# The pressure that gives Al3GaAu2 (Pmmm) a chosen mean nearest-neighbour distance

At which pressure does the mean nearest-neighbour distance of Al3GaAu2 (Pmmm) reach 2.5939 Å? A deviation of 0.0030 Å is allowed. The runs use PET-OMAD-S in UPET. The settings at which a calculation may be performed are restricted to 0, 3, 6 and 9 GPa.

The first run is at 6 GPa. It gives 2.6104 Å. So far the result was too high. It is known that pressure usually brings the atoms closer together. That pointed to 9 GPa as the next setting. The run gave 2.5934 Å. The value is close enough to the target. No further runs are needed. Between the runs, the value 2.5939 Å is reached at roughly 8.91 GPa. This comes from interpolation.